### Finding the biaxial strain in the (001) plane that gives Al2Ni3Ag3 (Pmm2) a chosen density

We want to find the biaxial strain in the (001) plane at which Al2Ni3Ag3 (Pmm2) has a density of 8.22 g/cm³, give or take 0.01 g/cm³. To find it, we run PET-OMat-S calculations in UPET. The available settings are limited to -2, -1, 0, +1 and +2 %.

Starting at 0 %, the result is 8.12 g/cm³. Our current value is too low, and stretching a crystal usually lowers its density. The search therefore moves to -1 %, which gives 8.17 g/cm³. A straight line through the last two runs reaches the target at about -2.0 %. The nearest setting available is -2 %, which gives 8.22 g/cm³. That is within the tolerance, so the search ends here.

All the runs from this section are collected in the following table, in the order in which they were done.

| strain (%) | density (g/cm³) |
|---|---|
| 0 | 8.12 |
| -1 | 8.17 |
| -2 | 8.22 |